The target is a band gap of 2.89 eV for SiGe5N8 (F-43m), with a tolerance of 0.01 eV. Runs with HSE06@PBE in GPAW are made at different values of the biaxial strain in the (001) plane until it is met. The geometries used here come from an earlier relaxation with PBE. No settings other than -3, -2, -1 and 0 % can be run.

The first setting tried is 0 %. It gives 3.04 eV. The opening run, at an outermost setting, returned a value above the target. All remaining candidates lie on one side of it. The search continues with -1 %, which gives 2.98 eV. The last change brought the value closer without reaching the target. A further step to -2 % gives 2.92 eV. The last step went the right way but not far enough. The next run is at -3 %, further on. It gives 2.85 eV. The search ends without a setting inside the tolerance. The target of 2.89 eV falls between the results for the adjacent settings -3 % and -2 %. The better of these is -2 %, which gives 2.92 eV. Interpolating linearly between them gives roughly -2.4 %.